# Minimum direct gap across crystals of space group P3m1: looking for a match to the target

Which of 10 crystals of space group P3m1 has a minimum direct gap of 4.023 eV, within 0.100 eV? The minimum direct gap was calculated with G0W0@PBEsol in VASP, one candidate at a time. The crystal structures were relaxed beforehand with PBEsol, a different method from the one used for the values here.

The table below gives the mean atomic mass of each candidate, which is known beforehand.

```json
[
  {"candidate": "AlBN2", "mean atomic mass (u)": 16.5},
  {"candidate": "Si5GeC6", "mean atomic mass (u)": 23.8},
  {"candidate": "Al2InSb2As", "mean atomic mass (u)": 81.2},
  {"candidate": "GaB2PN2", "mean atomic mass (u)": 25.1},
  {"candidate": "Sc2AlGaN4", "mean atomic mass (u)": 30.3},
  {"candidate": "Ca2SbCl", "mean atomic mass (u)": 59.3},
  {"candidate": "Zn2TeSe", "mean atomic mass (u)": 84.3},
  {"candidate": "AlBSbP", "mean atomic mass (u)": 47.6},
  {"candidate": "MgZnO2", "mean atomic mass (u)": 30.4},
  {"candidate": "ZnBeCdSe3", "mean atomic mass (u)": 70.6}
]
```

For crystals of space group P3m1, previous calculations suggest a simple rule: where the mean atomic mass is higher, the minimum direct gap is mostly smaller. The next candidate is picked accordingly. Starting with Ca2SbCl, the calculated minimum direct gap is 2.036 eV. Too low, so we looked for a lower mean atomic mass. The choice is MgZnO2, whose mean atomic mass is 30.4 u, and the result is 3.589 eV. The last two results, joined by a straight line, suggest a mean atomic mass of about 22.3 u. The nearest candidate still available is Si5GeC6 at 23.8 u. It gives 4.008 eV. Si5GeC6 meets the target with 4.008 eV, after three runs.